Number of layers as a handle on the minimum direct gap of In2SeS (P3m1)

Using HSE06@PBE in GPAW 26.7.0, we vary the number of layers for In2SeS (P3m1) until its minimum direct gap comes to 2.5 eV, within 0.1 eV. The crystal structures were relaxed beforehand with PBE+D3(BJ). Keep in mind that runs can be done only at 1, 2, 3 and 4 layers.

Starting at 2 layers, we get 1.9 eV. The value is below the target. Since one run gives no direction, we try 1 layer next, which gives 2.5 eV. That is within the tolerance, which ends the search after two runs.